In this part we want to find the biaxial strain in the (001) plane at which the volume per atom of Si2Ge2Sn (Cm) reaches 23.94 Å³, within 0.03 Å³. To answer this we ran calculations with r2SCAN in VASP 6.6.1. Only the settings 0, +0.5, +1 and +1.5 % were possible for the runs.

The run at +1.5 % comes out at 24.28 Å³. Since stretching a crystal usually gives it more volume and our value was too high, it made sense to try +1 % next. That run gave 24.11 Å³.

From a straight line through the last two runs we expect the target at about +0.50 %. The nearest setting is +0.5 %, giving 23.94 Å³. We stopped here, since this result is within the tolerance. In total the search took three runs.

The table that follows gives each of these runs in the order they were performed.

```
strain (%),volume per atom (Å³)
1.5,24.28
1,24.11
0.5,23.94
```